The task was to set the biaxial strain in the (0001) plane so that KYS2 (R-3m) had a volume per atom of 26.77 Å³, within 0.10 Å³. Calculations with PET-OMat-S in UPET 0.3.1 answered it. The answer had to come from runs at -3, -1.5, 0, +1.5 and +3 %. Those were the only settings allowed.

The first run was at 0 %. It gave 26.19 Å³.

The current value was too low. The next step followed from the fact that stretching a crystal usually gives it more volume. We chose +1.5 %. It gave 26.73 Å³. This was within the tolerance. The search stopped.